# A crystal with a prescribed electron affinity from among films with (110) faces

Which of 13 films with (110) faces reaches an electron affinity of 4.13 eV, within 0.09 eV? To answer this, I computed the electron affinity of one candidate at a time with r2SCAN+rVV10 in VASP. All calculations start from structures that I relaxed previously with PBEsol.

The band gap of every candidate is known from earlier calculations and is given in the following table.

```
candidate       crystal structure                     film  band gap (eV)
MgO(110)                rock salt                   17.9 Å            2.6
BeTe(110)                       –  12 Å, Te at the surface            2.0
ZnSnSb2(110)                I-42d                    8.9 Å            0.2
AlSb(110)                       –  13 Å, Sb at the surface            0.8
Ga5Sb2As3(110)                  –  10 Å, Sb at the surface            0.5
InSb(110)             zinc blende                   11.5 Å            0.8
Sb4Te3Se3(110)                P-1                   14.0 Å            0.5
AgCl(110)               rock salt                    3.8 Å            2.2
RbH(110)                rock salt                   12.6 Å            2.8
GaBi(110)             zinc blende                    9.0 Å            0.2
BaPbTe2(110)                    –  10 Å, Pb at the surface            1.0
In5P3N2(110)                    –   10 Å, N at the surface            0.2
BaTe(110)                       –  10 Å, Ba at the surface            1.8
```

The choice of candidates was guided by earlier results for films with (110) faces, in which a larger band gap was mostly accompanied by a smaller electron affinity.

My first calculation was for RbH(110), giving 0.55 eV. The value falls short of the target. I therefore chose a candidate with a smaller band gap, namely ZnSnSb2(110) (0.2 eV), and obtained 4.54 eV. This is too high, so I turned to a crystal with a larger band gap: Ga5Sb2As3(110), whose band gap is 0.5 eV. It gave 4.12 eV. The crystal thus meets the criterion, and the search was complete after three runs.